Calculations with TPSS in VASP were used to find the biaxial strain in the (0001) plane giving GaInSb2 (R3m) a density of 5.63 g/cm³, within 0.02 g/cm³. Only the settings -2.4, -1.2, 0, +1.2 and +2.4 % were available for the runs.

The first run, at 0 %, gave 5.44 g/cm³. With the value so far too low, the search moved to the side indicated by the physics, because stretching a crystal usually lowers its density. The run at -1.2 % gave 5.54 g/cm³.

A straight line through the last two runs reached the target at about -2.3 %. The nearest setting available, -2.4 %, gave 5.64 g/cm³. That met the target of 5.63 g/cm³ within the tolerance, so the search stopped.